Among 13 crystals that contain nitrogen, the aim is to find one with an elastic constant C33 of 248.49 GPa, within 20.00 GPa, by calculating the elastic constant C33 with MACE-MPA-0 in MACE 0.3.16 for one candidate after another. The formation energy of each candidate is known from earlier calculations and is listed below.

| candidate | structure | formation energy (eV/atom) |
|---|---|---|
| NbAlW3N5 | P3m1 | −0.51 |
| Ga6Sb2P3N | P3m1 | −0.15 |
| Cr4MoN5 | R-3m | −0.35 |
| TiNbN2 | P-3m1 | −1.28 |
| Al4Ga4AsP3N4 | R3m | −0.42 |
| TaNbN | P4/nmm | −0.74 |
| MgSnN2 | P-6m2 | −0.30 |
| Sc2InN3 | P-3m1 | −1.19 |
| HfNb2CN2 | P-3m1 | −1.14 |
| Hf3CrC2N2 | P4mm | −1.09 |
| Mg4Si3SnN8 | P3m1 | −0.76 |
| Cr2AlWN4 | P3m1 | −0.55 |
| ZrVMoN3 | I4mm | −0.99 |

Among crystals that contain nitrogen, a higher formation energy has mostly gone with a lower elastic constant C33 in earlier results, and this guides the search.

1. To begin with, Hf3CrC2N2 is calculated and yields 488.60 GPa.
2. With the result above the target, NbAlW3N5 is chosen for its higher formation energy of −0.51 eV/atom. It gives 712.84 GPa.
3. For NbAlW3N5, the result moved away from the target, against the rule of thumb, so the formation energy is evidently not all that counts. The search goes on. Next, because the value is too high, comes Ga6Sb2P3N, whose formation energy of −0.15 eV/atom is higher. Its result is 128.69 GPa.
4. Taking a straight line through the last two results, a formation energy of about −0.22 eV/atom should meet the target. This makes MgSnN2, at −0.30 eV/atom, the next choice, and it gives 258.86 GPa.

The target of 248.49 GPa is met by MgSnN2, which gives 258.86 GPa.